Search among crystals that contain magnesium for a given minimum direct gap

This search looks for a minimum direct gap of 3.6 eV, within 0.1 eV, among 12 crystals that contain magnesium. Each candidate is calculated in turn, using LDA in GPAW 26.7.0. Before these calculations, all structures had been relaxed with PBEsol.

Known mean atomic mass of each candidate:

| candidate | mean atomic mass (u) |
|---|---|
| Mg3ZnO4 (Cmmm) | 25.29 |
| Mg3CdF8 (C2/m) | 28.11 |
| MgAg2SiS4 (I-4) | 49.55 |
| MgZn3O4 (I-42m) | 35.56 |
| NaMgBO3 (C2/c) | 17.68 |
| MgMoO4 (I4_1/amd) | 30.71 |
| MgTaNbO6 (P-42_1m) | 43.79 |
| Mg3CdO4 (Amm2) | 31.17 |
| MgSnO2 (P2_1/m) | 43.75 |
| MgCd2Te2Se (P3m1) | 97.22 |
| BaNa2MgP2O8 (P-3m1) | 28.40 |
| MgZn3O4 (Pm) | 35.56 |

The choice follows a trend seen in earlier results for crystals that contain magnesium. When the mean atomic mass is higher, the minimum direct gap is mostly smaller.

1. First candidate: MgZn3O4 (I-42m). Result: 1.3 eV.
2. Too low. We pick a candidate with a lower mean atomic mass, Mg3ZnO4 (25.29 u). The result is 3.4 eV.
3. The result is below the target. Next is NaMgBO3, whose mean atomic mass is lower, at 17.68 u. It gives 3.6 eV.

The search is complete. This is the crystal it was looking for.